Setting pressure to reach a given Debye temperature in MgTiO3 (R-3)

The pressure giving MgTiO3 (R-3) a Debye temperature of 740.68 K (within 1.00 K) is sought. Each run uses PET-OMAD-S in UPET 0.3.1. Runs are available only at 0, 2.5, 5 and 7.5 GPa.

The first calculation, at 0 GPa, gives 722.22 K. Result of the first run is below the target. That run already sat at the limit of the range, so the search can only move one way. 5 GPa gives 740.70 K. This is within the tolerance around the target of 740.68 K, so the search ends here after two runs.